**Reaching a target volume per atom in Ba2ZrSnO6 (P4/mmm) by adjusting the biaxial strain in the (110) plane**

We seek the biaxial strain in the (110) plane at which Ba2ZrSnO6 (P4/mmm) has a volume per atom of 14.093 Å³, to within 0.050 Å³. The answer comes from PBEsol calculations run in VASP. No settings other than -2.4, -1.2, 0, +1.2 and +2.4 % can be run.

A first run at 0 % gives 14.314 Å³. The value so far is too high. It is known that stretching a crystal usually gives it more volume. The next run therefore uses −1.2 %, which gives 14.073 Å³. The target of 14.093 Å³ is thus met within the tolerance. The search ends after two runs.